To find the shear strain between [11-20] and [0001] at which GaP (wurtzite) has a mean nearest-neighbour distance of 2.377 Å (within 0.001 Å), I ran PBE calculations in VASP. The set of possible settings is fixed: 0, +1.2, +2.4 and +3.6 %.

A first calculation at 0 % returns 2.381 Å. The first result, taken at the outermost setting, exceeded the target. The search can only move one way from there, so +1.2 % followed, giving 2.377 Å. That is within the tolerance, so the search stops here.